My aim was to find a crystal among 10 crystals of space group C2/m that contain tungsten with a density of states near the Fermi level of 0.562 states/eV per atom, allowing a deviation of 0.040 states/eV per atom. Each candidate was calculated separately with PBE in CP2K. For each candidate, the volume per atom is known from earlier calculations, as shown in the following table.

```
candidate,volume per atom (Å³)
Ti2W3,16.2
Ti2V2WMo,16.0
FeWB8,8.0
WCS,11.9
Hf2WMoN4,10.9
W4Mo,16.0
WP2,14.8
Hf2V2WMo,17.3
Ta2W3,16.7
Zr2V2WMo,17.7
```

I chose the next candidate based on earlier results for crystals of space group C2/m that contain tungsten, where a larger volume per atom usually comes with a higher density of states near the Fermi level. I started with Hf2WMoN4, which gave 0.253 states/eV per atom. Because the result was too low, I looked for a larger volume per atom and chose WCS at 11.9 Å³. I got 0.407 states/eV per atom. Since the result was below the target, I moved to a larger volume per atom and tried WP2 (14.8 Å³), which gave 0.307 states/eV per atom. The result of WP2 went against the trend I had assumed, which means the volume per atom does not explain everything. I continued with the remaining candidates. To bring the result up, I went to Ta2W3, which has a larger volume per atom (16.7 Å³). Its result was 0.565 states/eV per atom. I took this crystal as the answer, having made four runs.